**Matching a required band gap within a set of crystals that contain niobium**

Our goal is a crystal with a band gap of 1.693 eV, allowing 0.100 eV either way. There are 13 crystals that contain niobium to choose from, and each calculation, done with vdW-DF2 in SIESTA, covers one of them. Before these calculations, the crystal structures had been relaxed with PBE. For every candidate the mean atomic mass is already known. Here it is:

```
candidate,mean atomic mass (u)
Ba2NbInO6 (P4/mmm),57.8
LiNbO3 (R-3),29.6
LuNbO4 (P-4m2),55.3
KScNb2O6 (P4/mmm),36.6
K2TaNbO6 (P4mm),44.8
ScNbO4 (P-4m2),33.6
NbAl4Mo (F222),49.5
Zr2NbN3 (I4/mmm),52.9
SrLi2Nb2O7 (Cmcm),33.3
KLaNb2O6 (P4/mmm),46.0
NbVN2 (P6_3/mmc),43.0
LiNbO3 (R3c),29.6
LaNbO4 (P-4m2),49.3
```

Among crystals that contain niobium, a higher mean atomic mass has mostly gone with a smaller band gap in earlier results, which tells us where to look. Our first calculation is for LiNbO3 (R-3), and it gives a band gap of 3.862 eV. Too high a result points to a higher mean atomic mass, and KLaNb2O6, at 46.0 u, is calculated next, yielding 0.000 eV. The last two results define a straight line that meets the target at a mean atomic mass of around 38.8 u. The nearest remaining crystal is KScNb2O6 (36.6 u), which gives 0.000 eV. Since the result is too low, SrLi2Nb2O7 comes next. Its mean atomic mass of 33.3 u is lower. The calculation gives 1.763 eV. This crystal fits the target, and the search is done.